# Search over biaxial strain in the (010) plane for a chosen strain normal to the plane in GaInS3 (Cmc2_1)

Runs with r2SCAN+D3(BJ) in the unnamed code are used to locate the biaxial strain in the (010) plane at which the strain normal to the plane of GaInS3 (Cmc2_1) equals 0.619 %, within 0.100 %. Only the following settings are open for runs: -1.5, -0.75, +0.75 and +1.5 %.

Run 1, at +0.75 %, gives -0.599 %.

The value is too low. A crystal that is stretched in a plane usually gets thinner across it, so the search moves to -0.75 %, which gives 0.603 %.

That meets the target 0.619 % within tolerance. Search stopped after two runs.